Among 11 crystals of space group P3m1, one with a volume per atom of 21.693 Å³, within 0.100 Å³, was searched for by calculating candidates one by one with PBE+D3(BJ) in VASP. Each candidate's mean atomic mass, known in advance, appears in the table below.

```
candidate   mean atomic mass (u)
Mo2TeSe                     99.6
AlSbPN                      48.4
Mo4TeSeS6                   65.2
ZrTiSe2S2                   60.2
Zn8Se3S5                    57.5
GaCuSb2S5                   59.7
Ta4TeSe7                   117.0
NbSnTe4                    120.3
Hf2TiSe3S3                  82.0
Nb2Mo2Se7S                  80.2
TiVSeS3                     45.7
```

For crystals of space group P3m1, earlier results indicate that the volume per atom is mostly larger where the mean atomic mass is higher. This served as a guide in the search.

Starting with NbSnTe4, we obtain a volume per atom of 28.215 Å³.

With the value above the target, we turned to GaCuSb2S5, whose mean atomic mass is lower at 59.7 u, giving 19.771 Å³.

Assuming a linear relation between the last two points, the target corresponds to a mean atomic mass of roughly 73.5 u. Among the candidates left, Nb2Mo2Se7S is closest at 80.2 u, and it yields 20.087 Å³.

Being too low, the value calls for a higher mean atomic mass. For Mo2TeSe, with 99.6 u, the result is 18.774 Å³.

This step, to Mo2TeSe, went against the rule of thumb, indicating that the mean atomic mass alone does not decide. The search was continued. Being too low, the value calls for a higher mean atomic mass. For Ta4TeSe7, with 117.0 u, the result is 21.649 Å³.

This value for Ta4TeSe7, 21.649 Å³, meets the target, completing the search.